Pressure at which BaSrZr2O6 (Imm2) attains the wanted lattice parameter c

For BaSrZr2O6 (Imm2), the pressure giving a lattice parameter c of 5.8509 Å within 0.0060 Å is located with r2SCAN+rVV10 calculations in VASP. Only 0, 4, 8 and 16 GPa are supported as settings for new runs.

At 0 GPa, a value of 5.8926 Å is obtained. It is known that pressure usually shortens the lattice parameters. With the current value too high, 8 GPa was therefore chosen next, and 5.8217 Å was obtained. The linear estimate based on the last two runs is 4.7 GPa. Taking the nearest available setting, 4 GPa, yields 5.8547 Å. This is within the tolerance, and the search ends.